Finding the biaxial strain in the (001) plane at which CaHBr (P4/nmm) reaches a target band gap

At what biaxial strain in the (001) plane is the band gap of CaHBr (P4/nmm) 6.00 eV, to within 0.01 eV? We find out with G0W0@PBE calculations in ABINIT. The crystal structures come from an earlier relaxation with PBE+D3(BJ). Runs are possible only at -1, 0, +1 and +2 %.

The first try uses 0 % and yields 6.19 eV. That is too high. One run does not show which way to go, so a second run follows at -1 %. It gives 6.29 eV. A straight line through the last two runs reaches the target near +1.9 %. The nearest available setting is +2 %, which gives 5.99 eV. That is within the tolerance. The search ends after three runs.